# Picking one of the crystals of space group P3m1 by its lattice thermal conductivity at 300 K

Using PET-MAD-S 1.6 in UPET, the lattice thermal conductivity at 300 K of 14 crystals of space group P3m1 is calculated one at a time until one comes to 22.27 W/(m K), within 3.00 W/(m K).

Here is the Debye temperature of each candidate, as known from earlier calculations:

```
candidate    elastic Debye temperature (K)
ScAlGaN3                             824.8
GaInN2                               469.0
Al2GaP3                              488.4
Si5Sn                                436.7
Si11Sn                               504.1
Ga3SbAsP                             315.9
GaIn2P3                              322.0
Al3SbAsP                             364.8
B3SbAsP                              630.6
Si5Ge                                520.4
MgZn3Te2Se2                          234.3
ScGaN2                               520.1
Al2BAsP2                             556.8
In3SbAsP                             228.4
```

For crystals of space group P3m1, earlier results suggest that the Debye temperature and the lattice thermal conductivity at 300 K mostly rise together: a higher Debye temperature tends to mean a higher lattice thermal conductivity at 300 K. I chose the candidates with this in mind. I started with Si5Ge, which gave 70.22 W/(m K). Since the result is above the target, I moved to a lower Debye temperature and took Ga3SbAsP (315.9 K), which gave 21.14 W/(m K). That matches the target of 22.27 W/(m K) within the tolerance, so this is the crystal I was looking for. It took two runs to find it.